This search goes through 8 crystals that contain nitrogen to find an effective hole mass of 0.36 mₑ within 0.07 mₑ. The calculations use r2SCAN+rVV10 in VASP, one candidate at a time. The crystal structures had been relaxed beforehand with a different method, PBE.

We list the minimum direct gap of the candidates in the table below. The values are taken from earlier calculations.

| candidate | structure | minimum direct gap (eV) |
|---|---|---|
| Hf5SiN8 | F-43m | 1.56 |
| YScN2 | C2/m | 1.06 |
| ScAlGa2N4 | Pm | 3.05 |
| Y6ScInN8 | C2/m | 1.11 |
| Y2GaN3 | P3m1 | 1.19 |
| Zr5SiN8 | F-43m | 1.27 |
| AlGa2P2N | Imm2 | 0.67 |
| YIn4N5 | I4/m | 1.04 |

Earlier results for crystals that contain nitrogen show that those with a larger minimum direct gap mostly have a larger effective hole mass. This guides the choice among the candidates.

The search starts with Y6ScInN8, which gives 0.56 mₑ. The result is above the target. A smaller minimum direct gap is chosen next: YScN2, with 1.06 eV, which gives 0.37 mₑ. This crystal is the one that was sought. Its value matches the target of 0.36 mₑ within the tolerance.